Using the unnamed code with r2SCAN, runs at several values of the share of Pt replaced by Au are made until the lattice parameter a of VPt3 (I4/mmm) is within 0.0010 Å of 3.8615 Å. Runs are available only at the following settings: 0, 3.7, 6.67 and 16.67 %.

The first run, at 3.7 %, gives 3.8674 Å.

That is too high. One run does not show which way to go, so a second run follows at 6.67 %. It gives 3.8689 Å.

That moved away from the target. The next run therefore goes to the other side, to 0 %, and gives 3.8608 Å.

This is close enough to 3.8615 Å, so no further runs are needed.

By interpolation between the runs, 3.8615 Å exactly corresponds to about 0.39 %.